The aim is to find the pressure at which the lattice parameter a of NaLi2TiCuSe4 (P-42m) reaches 6.03 Å, to within 0.01 Å. Calculations with PBE in VASP are used for this. No settings other than 0, 1, 2 and 4 GPa are available for calculation.

A first run at 0 GPa yields 6.29 Å. 1 GPa is chosen next because the value is too high and pressure usually shortens the lattice parameters. It gives 6.21 Å. From the last two runs, a linear estimate places the target at roughly 3.2 GPa. The run at 4 GPa, the nearest setting, yields 6.03 Å. That meets the target of 6.03 Å within the tolerance, and the search stops after three runs.